# A substitution energy to order: choosing from fluorine-doped crystals that contain nitrogen

I had 12 fluorine-doped crystals that contain nitrogen and wanted one with a substitution energy of -0.37 eV, give or take 0.09 eV. Using SevenNet-l3i5 in SevenNet 0.13.0, I calculated the substitution energy for one candidate after another. I started from earlier calculations, which provide the distance to the site's neighbours of every candidate, as listed below.

\begin{tabular}{lrrr}
\hline
candidate & crystal structure & defect & mean distance to neighbours (Å) \\
\hline
Nb2N & P-31m & F-doped, cell of 27 atoms & 2.2776 \\
ZrHfN2 & P4/mmm & F-doped, +1\% biaxial strain in the (001) plane, cell of 32 atoms & 2.3317 \\
Zr3CN & R3c & F-doped, cell of 30 atoms & 2.4126 \\
Ti8N5 & P-4m2 & F-doped, cell of 26 atoms & 2.2119 \\
ZrN & rock salt & F-doped, cell of 32 atoms & 2.4001 \\
Zr4Hf3N7 & C2/m & F-doped, cell of 28 atoms & 2.3423 \\
Si2N2O & Cmc2\_1 & F-doped, cell of 30 atoms & 1.8405 \\
TaNO & P2\_1/c & F-doped, cell of 24 atoms & 2.2075 \\
SiGeN2O & Cc & F-doped, cell of 30 atoms & 2.0827 \\
MgSiN2 & Pna2\_1 & F-doped, cell of 32 atoms & 1.8781 \\
Ge2N2O & Cmc2\_1 & F-doped, cell of 30 atoms & 2.0063 \\
Ti2AlN & P6\_3/mmc & F-doped, cell of 32 atoms & 2.1742 \\
\hline
\end{tabular}

For fluorine-doped crystals that contain nitrogen, earlier results show a clear tendency: a larger distance to the site's neighbours mostly comes with a lower substitution energy. I let this guide the choice.

I began with F-doped Ti2AlN and got 0.70 eV. Since the value is too high, I chose F-doped ZrN, with a distance to the site's neighbours of 2.4001 Å, which is larger. The result is -0.39 eV. So this is the crystal the search was meant to find.